Among 13 crystals of space group Cm that contain phosphorus, we look for one with a longitudinal speed of sound of 8.7 km/s within 0.2 km/s, calculating candidates one at a time with PET-OMat-S+D3(BJ) in UPET.

From earlier calculations, the candidates have the following mean nearest-neighbour distances.

```
candidate     mean nearest-neighbour distance (Å)
AlGa2In2AsP4                                 2.41
Al2AsP                                       2.38
Ga3SbAsP                                     2.44
Al3In3As2P4                                  2.42
AlGa4AsP4                                    2.37
B2PN                                         1.60
Al2In4As3P3                                  2.47
Ga2In4As3P3                                  2.49
Al4B3P7                                      2.10
AlGa2SbP2                                    2.40
GaIn4AsP4                                    2.49
In5As4P                                      2.61
AlIn4AsP4                                    2.48
```

Since earlier results for crystals of space group Cm that contain phosphorus show that a larger mean nearest-neighbour distance mostly goes with a lower longitudinal speed of sound, the choice follows this trend. First, Ga3SbAsP is calculated, giving 4.7 km/s. Too low. The next candidate has a smaller mean nearest-neighbour distance: Al4B3P7, at 2.10 Å, gives 8.8 km/s. It is thus the crystal sought, identified after two runs.